Suppose we need NaScO2 (R-3m) with a transverse strain of 0.311 %, within 0.030 %. Which strain along [0001] under uniaxial stress achieves this? Calculations with PBE in VASP will tell. Calculations are available only at the following settings: -2.4, -1.2, +1.2 and +2.4 %.

We begin at +2.4 % and obtain −0.230 %.

So far the result is too low. We know that a crystal that is stretched in one direction usually shrinks across it. Following that, the next run uses +1.2 % and yields −0.123 %.

Drawing a straight line through the last two points gives an estimate of about −3.7 %. We run the nearest setting, −2.4 %, and get 0.297 %.

With this result inside the tolerance, the search ends after three runs.